This workflow looks for the pressure that brings the lattice parameter a of Al4Ga4AsN7 (Pm) to 5.6425 Å, allowing a deviation of 0.0030 Å, and answers the question with PET-OMat-S calculations in UPET 0.3.1. Runs are possible only at the following settings: 0, 1.5, 3 and 4.5 GPa.

The initial run is made at 3 GPa and returns 5.6583 Å.
The latest result is too high. The next setting is taken from the side indicated by the fact that pressure usually shortens the lattice parameters, so the search proceeds to 4.5 GPa, where the value is 5.6415 Å.
This result lies within the tolerance around the target of 5.6425 Å, so the search stops here after two runs.
Interpolation between the runs gives about 4.41 GPa as the setting for exactly 5.6425 Å.